This search runs through 10 crystals of space group P4/mmm that contain tellurium, one PBE calculation in VASP 6.6.1 at a time, until a density of 2.637 g/cm³, within 0.200 g/cm³, turns up. Below, each candidate appears with its known mean atomic mass.

| candidate | mean atomic mass (u) |
|---|---|
| Al4Te | 47.1 |
| YTaTe2I | 130.4 |
| Na6P2Te | 36.4 |
| WTeS5 | 67.4 |
| Sn4Te | 120.5 |
| BeTeS4 | 44.1 |
| Pt3Te | 178.2 |
| CdTe4 | 124.6 |
| Si3Te | 53.0 |
| Be5Te2 | 42.9 |

Earlier data on crystals of space group P4/mmm that contain tellurium suggest that the mean atomic mass and the density rise together: a higher mean atomic mass mostly comes with a higher density. The choice of candidates follows this.

The search starts with YTaTe2I. Its density is 5.489 g/cm³. Too high. We turn to Sn4Te, whose mean atomic mass is lower at 120.5 u, and obtain 5.242 g/cm³. To bring the value down, we try WTeS5, with a mean atomic mass of 67.4 u, which is lower. It returns 6.358 g/cm³. Here the rule of thumb fails: WTeS5 lands further from the target, and the mean atomic mass proves only a rough guide. The search continues. Since the value lies above the target, we choose Na6P2Te for its lower mean atomic mass, 36.4 u. Its result is 2.071 g/cm³. The last two results, joined by a straight line, suggest a mean atomic mass of about 40.5 u. Among those left, Be5Te2 (42.9 u) fits best. Its result is 2.541 g/cm³. That matches the target of 2.637 g/cm³, and the search ends after five runs.